Task: find the biaxial strain in the (001) plane at which the density of WMoSi3Ge (P4mm) reaches 8.59 g/cm³ within 0.02 g/cm³, using PET-MAD-S 1.6 calculations in UPET. Runs can be made at 0, +0.75, +1.5 and +2.25 % only.

First, at 0 %, the result is 8.80 g/cm³. Value too high. Since stretching a crystal usually lowers its density, next: +1.5 %, giving 8.59 g/cm³. This matches 8.59 g/cm³ within the tolerance. The search ends after two runs.